The task is to find which of 13 crystals of three elements has an effective hole mass of 0.090 mₑ, to within 0.010 mₑ. We work through the candidates one by one. The calculations use PBEsol+D3(BJ) in GPAW. Earlier calculations give the band gap for each candidate. They are listed in the table below.

| candidate | structure | band gap (eV) |
|---|---|---|
| AlGa2Sb3 | P3m1 | 0.482 |
| LiZnSb | half-Heusler | 0.734 |
| ZnHgS2 | R3m | 0.443 |
| Al2SeS | P-6m2 | 1.026 |
| CaMg2Bi2 | P-3m1 | 0.585 |
| ZnHgS2 | P-4m2 | 0.572 |
| GePbC2 | P-4m2 | 0.585 |
| LiAlC | half-Heusler | 0.714 |
| Al2SeS | P6_3mc | 0.957 |
| GaInS2 | R3m | 0.968 |
| GaInS2 | P-6m2 | 0.987 |
| AlGa2As3 | Imm2 | 1.063 |
| B4PN3 | P-6m2 | 0.410 |

Among crystals of three elements, a larger band gap mostly goes with a larger effective hole mass. This is known from earlier results. It guided my choice.

We start with ZnHgS2 (P-4m2). The result is 0.181 mₑ.

That value is too high. We move to a smaller band gap and take B4PN3, whose band gap is 0.410 eV. The result is 0.094 mₑ.

This is within the tolerance of the target. So this is the crystal we were looking for.